At which pressure does the density of MgS (rock salt) come to 2.73 g/cm³, within 0.02 g/cm³? We answer this with r2SCAN calculations in the unnamed plane-wave code. Calculations are available only at -2, -1, 0, 0.9, 2.1, 4.5, 9, 15, 22.5 and 30 GPa.

Starting at 0.9 GPa, we obtain 2.69 g/cm³. It is known that pressure raises the density. As the result was too low, the search moved to 22.5 GPa and obtained 3.22 g/cm³. A straight line through the two most recent points meets the target near 2.53 GPa. The run at 2.1 GPa, the nearest possible setting, yields 2.73 g/cm³. With 2.73 g/cm³ at 2.1 GPa, the target is met after three runs.